Target: a band gap of 4.65 eV for HfSi2GeO8 (P3), within 0.01 eV. Setting varied: biaxial strain in the (0001) plane. Each run is calculated with vdW-DF in SIESTA. A prior relaxation with r2SCAN provided the crystal structures for these calculations. The workflow accepts -1.6, -0.8, 0, +0.8 and +1.6 % as settings and no others.

The search starts at -0.8 %, where the result is 4.74 eV.

With one result too high and no direction known, the next run goes to 0 %. It gives 4.72 eV.

The last step was in the right direction but short of the target. The run at +0.8 % yields 4.68 eV.

The linear estimate from the last two runs is about +1.40 %. The run at +1.6 %, the closest available setting, gives 4.64 eV.

This value is close enough to the target, and the search stops here.